# Selection of a crystal by formation energy from crystals of three elements

Which of 14 crystals of three elements has a formation energy of -2.5695 eV/atom, within 0.1000 eV/atom, is determined with PBEsol in SIESTA, the formation energy being calculated for one candidate at a time.

The table below lists the volume per atom of the candidates as known from earlier calculations.

```
candidate  structure  volume per atom (Å³)
Rb2PdF6        Fm-3m                 16.83
Li2AuBi        F-43m                 18.97
HfTiSi2       P2_1/m                 15.72
Cu3IO          Pm-3m                 14.57
LiSbTe2         R-3m                 27.92
Pb2SeS          R-3m                 27.55
LaZrAl8         C2/m                 19.42
VOF             R-3m                  9.54
Hf6AlC7         R-3m                 11.97
MgWN2       P6_3/mmc                  9.77
InCo2Sb         P2_1                 15.38
HfTiN2        P4/mmm                 10.54
NaNbO3           R3c                 11.96
GaIn2Sb3          Pm                 33.09
```

Among crystals of three elements, a higher formation energy is mostly seen where the volume per atom is larger, according to earlier results. This guides the selection.

1. LaZrAl8 is calculated first and yields -0.1936 eV/atom.
2. As the value is too high, VOF is calculated next, its volume per atom being smaller at 9.54 Å³. The result is -2.5883 eV/atom.

This crystal is therefore the one sought, and the search is ended.